Search for a target Young's modulus among crystals that contain gallium

The aim is to find, among 12 crystals that contain gallium, one with a Young's modulus of 163 GPa to within 4 GPa. Candidates are calculated one after another using PET-OMat-S in UPET 0.3.1. Earlier calculations give the volume per atom of each candidate, as listed below.

| candidate | structure | volume per atom (Å³) |
|---|---|---|
| GaIn7Sb7P | Cm | 34.24 |
| GaIn5Pt3 | I-4m2 | 21.91 |
| AlGaIn2Sb4 | Fmm2 | 33.17 |
| Ga6As3PN2 | P1 | 18.42 |
| ZnCr4Ga | P4/nmm | 12.82 |
| Al4Ga4SbN7 | Cm | 12.92 |
| GaInSbAs | Pmm2 | 29.86 |
| AlGaPt | R-3m | 17.76 |
| AlGa4As5 | I-4 | 23.76 |
| AlGa2In9N12 | P31m | 14.91 |
| NbGaBi | Cc | 22.10 |
| GaInAsP | Pmm2 | 25.06 |

For crystals that contain gallium, earlier results indicate that the Young's modulus is mostly lower where the volume per atom is larger. This trend guides the choice. The search starts with AlGa4As5, whose Young's modulus is found to be 97 GPa. Since the result falls short of the target, the next candidate is ZnCr4Ga, with a smaller volume per atom of 12.82 Å³. Its result is 164 GPa. This crystal is therefore the one sought, and the search ends.